The aim here is to find the biaxial strain in the (001) plane that gives HfWO5 (Pm) a density of 7.681 g/cm³ within 0.020 g/cm³. All calculations were done with PET-OMat-S in UPET. Only -1, 0, +1 and +2 % can be used as settings.

Starting at +1 %, I obtain 7.797 g/cm³. At this point the result was too high. It is known that stretching a crystal usually lowers its density, so the next run used +2 % and gave 7.686 g/cm³. This falls within the tolerance, which ends the search after two runs.